**Crystals of space group P-43m: screening for a target minimum direct gap**

Which of 12 crystals of space group P-43m has a minimum direct gap of 0.463 eV, within 0.100 eV? We calculate the minimum direct gap one candidate at a time with r2SCANh in VASP. We relax the crystal structures with PBE before these calculations. The table below lists the mean atomic mass of each candidate, which is already known.

```json
[
  {"candidate": "AlIn3As4", "mean atomic mass (u)": 84},
  {"candidate": "GaIn3N4", "mean atomic mass (u)": 59},
  {"candidate": "AlIn3Sb4", "mean atomic mass (u)": 107},
  {"candidate": "Si7Ge", "mean atomic mass (u)": 34},
  {"candidate": "Y4Sb2S3", "mean atomic mass (u)": 77},
  {"candidate": "Y3GaN4", "mean atomic mass (u)": 49},
  {"candidate": "GaAl3N4", "mean atomic mass (u)": 26},
  {"candidate": "Sc3GaN4", "mean atomic mass (u)": 33},
  {"candidate": "Y4Sb2Se3", "mean atomic mass (u)": 93},
  {"candidate": "Al4SbAs3", "mean atomic mass (u)": 57},
  {"candidate": "AlIn3P4", "mean atomic mass (u)": 62},
  {"candidate": "Y4Sb2Te3", "mean atomic mass (u)": 109}
]
```

The choice follows a trend from earlier results for crystals of space group P-43m: where the mean atomic mass is higher, the minimum direct gap is mostly smaller. For Y4Sb2S3, the first candidate, we get 0.589 eV. The last value lies above the target, so the next candidate needs a higher mean atomic mass. We choose AlIn3As4 (84 u), which gives 0.973 eV. AlIn3As4 does not follow the rule of thumb: its result moves away from the target. Other factors besides mean atomic mass play a part, and we keep searching. To bring the value down, we take Y4Sb2Se3, a crystal with a higher mean atomic mass of 93 u. The result is 0.586 eV. To bring the value down, we take AlIn3Sb4, a crystal with a higher mean atomic mass of 107 u. The result is 0.755 eV. This time the rule of thumb fails: AlIn3Sb4 moves the result away from the target. We keep in mind that mean atomic mass is not all that counts and go on. We are above the target and move to a higher mean atomic mass: Y4Sb2Te3, at 109 u, yields 0.457 eV. This crystal meets the criterion, and the search closes.